### Setting the density of ZrHf3O8 (Amm2) by variation of biaxial strain in the (100) plane

Target for this series: a density of 9.379 g/cm³ for ZrHf3O8 (Amm2), within 0.010 g/cm³, by adjusting the biaxial strain in the (100) plane. Calculations are done with r2SCAN in VASP 6.6.1. Calculations could be carried out only at the following settings: -0.8, 0, +0.8 and +1.6 %.

At +1.6 %, the result was 9.291 g/cm³. Since the value so far is too low and stretching a crystal usually lowers its density, the search continued with 0 %. This run gave 9.471 g/cm³.

A linear estimate from the last two results places the target near +0.82 %. The run at +0.8 %, the closest setting available, gave 9.381 g/cm³. This result falls within the accepted tolerance around the target of 9.379 g/cm³. No further setting was tested.